Which of 11 films with (100) faces reaches an ionisation energy of 5.288 eV, within 0.070 eV? PBE calculations in GPAW test one candidate at a time. Relaxation of the structures was done earlier with PBEsol, not with the method used here.

Each candidate's band gap, taken from earlier calculations:

```
candidate       crystal structure    film  band gap (eV)
BaLiGaP2(100)               I-4m2   4.0 Å          0.963
Ga3AsP2(100)                 Imm2   7.8 Å          1.152
AlIn4Sb5(100)                Imm2   4.6 Å          1.216
Al4GaSb5(100)                Imm2   4.4 Å          1.383
Y2Si3N4O3(100)            P-42_1m   3.8 Å          2.573
Ga2InAs2P(100)              I-4m2   8.1 Å          0.900
GaIn2P3(100)                I-4m2   4.0 Å          1.615
SiGeO4(100)                  Cmmm  12.1 Å          2.816
TiWO4(100)                   Imm2   8.0 Å          0.254
CaPbH4(100)                Pmn2_1   5.4 Å          0.885
LiSnSb(100)                Cmc2_1   6.4 Å          0.309
```

Among films with (100) faces, those whose band gap is larger have mostly shown a higher ionisation energy in earlier results. The search uses this as a guide.

Starting with CaPbH4(100), the calculated ionisation energy is 3.392 eV. The result is too low. Next comes GaIn2P3(100), whose band gap is larger (1.615 eV). It gives 5.249 eV. That matches the target of 5.288 eV, so this is the crystal sought, found after two runs.